### Screening films with (010) faces that contain tellurium for a desired electron affinity

The aim is to find, among 9 films with (010) faces that contain tellurium, one with an electron affinity of 3.73 eV within 0.02 eV. Candidates are calculated one at a time with r2SCAN in VASP 6.6.1. The table below lists the mean nearest-neighbour distance for each candidate, taken from earlier calculations.

| candidate | crystal structure | film | mean nearest-neighbour distance (Å) |
|---|---|---|---|
| PbTe(010) | NiAs type | 15.5 Å | 3.15 |
| GeSnTe2(010) | Cm | 8.6 Å | 2.83 |
| BeCd4Te3Se2(010) | Cm | 8.6 Å | 2.53 |
| Zn2BeTeS2(010) | Imm2 | 7.8 Å | 2.27 |
| Cd4TeSeS2(010) | Cm | 10.7 Å | 2.57 |
| Pb4Te2SeS(010) | C2/m | 6.6 Å | 2.91 |
| MgCdHgTe3(010) | Imm2 | 4.6 Å | 2.75 |
| Ge2TeSe(010) | Cm | 8.1 Å | 2.59 |
| ZnCdHgTe3(010) | Imm2 | 4.5 Å | 2.68 |

For films with (010) faces that contain tellurium, previous results indicate that the electron affinity is mostly larger where the mean nearest-neighbour distance is larger. Candidates are chosen accordingly.

1. Starting with Pb4Te2SeS(010), the result is 4.29 eV.
2. The result exceeds the target, so the search turns to a smaller mean nearest-neighbour distance. With BeCd4Te3Se2(010), whose mean nearest-neighbour distance is 2.53 Å, the value is 3.77 eV.
3. As the value is above the target, Zn2BeTeS2(010) is tried next, having a smaller mean nearest-neighbour distance (2.27 Å). It yields 3.12 eV.

Status: no match. Wanted mean nearest-neighbour distance: between 2.27 Å and 2.53 Å, as inferred from the results so far and the search rule. Untried candidates in that range: none. Closest result: BeCd4Te3Se2(010), 3.77 eV.